Target band gap for SnC (zinc blende): search over the pressure

This section finds the pressure that gives SnC (zinc blende) a band gap of 0.920 eV. The tolerance is 0.020 eV. PBEsol calculations in FLEUR are used. Before these calculations, all structures had been relaxed with PBE. Only the settings 0, 4, 8 and 12 GPa can be used.

The first run, at 12 GPa, gives 1.040 eV. The starting setting was at the edge of the range, and its value is too high. So the search can only move one way. Next is 8 GPa, with a result of 0.912 eV. At 8 GPa, the result of 0.912 eV lies within tolerance of the target. The search ends here.